**Searching among crystals that contain gallium for a prescribed formation energy**

Among 16 crystals that contain gallium, a crystal with a formation energy of -1.67 eV/atom within 0.06 eV/atom is sought. The candidates are calculated one after another with PBEsol in Quantum ESPRESSO 7.5. Values of the volume per atom are available from earlier calculations for all candidates and are collected in the table below.

| candidate | structure | volume per atom (Å³) |
|---|---|---|
| YAl2GaN4 | P-42m | 12.39 |
| CsGaRu2O6 | P4/mmm | 12.90 |
| Y3Sc6GaN10 | Amm2 | 12.13 |
| Ga3In2Sb5 | I-4m2 | 30.80 |
| Al4GaAs3N2 | I-4m2 | 17.16 |
| AlGaIn2N4 | I-4 | 12.96 |
| Ga4InSbP4 | R3m | 22.67 |
| Ga3SbN2 | P3m1 | 16.01 |
| AlGa2N3 | I-4m2 | 11.08 |
| Nb2GaRh | Pmmm | 15.49 |
| GaHO2 | Pnma | 8.14 |
| Cr3GaN | Pm-3m | 10.77 |
| AlGa4As4N | I-4m2 | 20.01 |
| Al2GaSb2P | Imm2 | 25.80 |
| CaGaCuP2 | I-4m2 | 17.55 |
| La2ScGaO6 | P4/mmm | 12.31 |

For crystals that contain gallium, it is known from earlier results that the formation energy is mostly higher where the volume per atom is larger. This relation served as a guide in the search.

For Al4GaAs3N2, the first crystal calculated, the formation energy comes out as -0.41 eV/atom. The value is too high, and GaHO2, having a smaller volume per atom of 8.14 Å³, is therefore examined. It gives -1.67 eV/atom. The target of -1.67 eV/atom is reached within the tolerance, and the search was completed after two runs with this crystal.